We look for the crystal among 13 crystals that contain zinc whose minimum direct gap is 2.9 eV, within 0.1 eV, and calculate the minimum direct gap of one candidate at a time with r2SCAN in VASP. The following table reports the volume per atom of each candidate as known from earlier calculations.

\begin{tabular}{lr}
\hline
candidate & volume per atom (Å³) \\
\hline
MgZn2HgTe4 (P-4m2) & 31.48 \\
ZnCd2TeSe2 (P3m1) & 28.77 \\
ZnO (rock salt) & 9.77 \\
MgZnCdHg3Te6 (P1) & 33.92 \\
Ta2Zn4O9 (P-3c1) & 10.99 \\
ZnSnO3 (Pnma) & 11.06 \\
ZnAu2SiS4 (I-42m) & 20.40 \\
NaZnAs (half-Heusler) & 20.38 \\
MgZn3O4 (Pmm2) & 11.83 \\
MgZnCd2Te4 (Cm) & 33.13 \\
Zn5Se2S3 (R3m) & 20.80 \\
ZnGeO3 (R-3c) & 11.09 \\
Zn3SeS2 (Imm2) & 20.56 \\
\hline
\end{tabular}

The choice follows a trend from earlier results for crystals that contain zinc: those with a larger volume per atom mostly have a smaller minimum direct gap.

A calculation for Zn5Se2S3, the first candidate, yields 2.0 eV.

The value lies below the target, and MgZn3O4, with a smaller volume per atom of 11.83 Å³, comes next. The calculation yields 1.7 eV.

Contrary to the rule of thumb, MgZn3O4 takes the result further from the target. The volume per atom evidently does not decide everything, and we continue. Since the value is too low, the search moves to ZnO, whose volume per atom is smaller at 9.77 Å³. Its result is 2.9 eV.

This meets the target of 2.9 eV, so this crystal is the one sought.